Mg6ZnS7 (R-3m): search over biaxial strain in the (0001) plane for a target density

Using PET-OMat-S+D3(BJ) in UPET, I vary the biaxial strain in the (0001) plane until the density of Mg6ZnS7 (R-3m) is 3.12 g/cm³ to within 0.01 g/cm³. Runs are possible at -2.25, -1.5, -0.75 and 0 % and at no other setting.

At 0 % the result is 3.05 g/cm³. Result is too low. From physics, stretching a crystal usually lowers its density. Next I ran -0.75 %, and it gave 3.08 g/cm³.

The last two runs, joined by a straight line, point to about -1.75 %. The closest I can take is -1.5 %, which gives 3.12 g/cm³. Good enough: the result is within tolerance, and I made three runs in total.